# Matching a chosen formation energy within crystals of space group I4mm

Aim: find among 9 crystals of space group I4mm one whose formation energy is -0.5917 eV/atom, within 0.1000 eV/atom. Candidates are run one by one with r2SCAN in VASP. Earlier calculations give the following values of mean nearest-neighbour distance for the candidates.

<table>
<tr><th>candidate</th><th>mean nearest-neighbour distance (Å)</th></tr>
<tr><td>ZrHfN2O</td><td>2.023</td></tr>
<tr><td>FeCoNi</td><td>2.462</td></tr>
<tr><td>Ba3HfGeO7</td><td>2.173</td></tr>
<tr><td>SrNi2BiP</td><td>2.497</td></tr>
<tr><td>SrPtSn3</td><td>2.824</td></tr>
<tr><td>Ti3W2MoSi3</td><td>2.649</td></tr>
<tr><td>LuYCl5F</td><td>2.422</td></tr>
<tr><td>WSnO5</td><td>1.860</td></tr>
<tr><td>Hg4PbSe2S3</td><td>2.682</td></tr>
</table>

The choice is steered by earlier results for crystals of space group I4mm, in which mean nearest-neighbour distance and formation energy mostly rise together, a larger mean nearest-neighbour distance going with a higher formation energy. The calculation for Hg4PbSe2S3, the first candidate, gives -0.1565 eV/atom. Above target, hence a candidate with a smaller mean nearest-neighbour distance: SrNi2BiP, with 2.497 Å, giving -0.5674 eV/atom. This is the crystal we were looking for, so the search stops here.